We search among 10 crystals that contain oxygen for one with a cohesive energy of 6.0 eV/atom within 0.1 eV/atom, computing one candidate at a time with RPA@HF in VASP. The crystal structures stem from an earlier relaxation with r2SCAN. Each candidate comes with a known mean atomic mass, as listed here:

```
candidate           mean atomic mass (u)
BeO (wurtzite)                     12.51
Ca2CdO3 (P-3m1)                    40.09
AlAgO2 (P3m1)                      41.71
LiAlO2 (I-42d)                     16.48
Al2O3 (Cmc2_1)                     20.39
K2O (antifluorite)                 31.40
SrZn2O3 (Immm)                     44.40
TeSeO6 (R-3)                       37.82
SrMg2O3 (Immm)                     30.70
LiAlO2 (R-3m)                      16.48
```

Among crystals that contain oxygen, a higher mean atomic mass has mostly gone together with a lower cohesive energy in earlier results, and the search makes use of this. We begin with TeSeO6 and find 2.6 eV/atom. Too low. Next comes LiAlO2 (I-42d), with a lower mean atomic mass of 16.48 u. We obtain 5.4 eV/atom. To raise the result, we pick BeO, whose mean atomic mass is lower at 12.51 u. The calculation gives 6.0 eV/atom. With its value inside the tolerance around the target of 6.0 eV/atom, this crystal completes the search after three runs.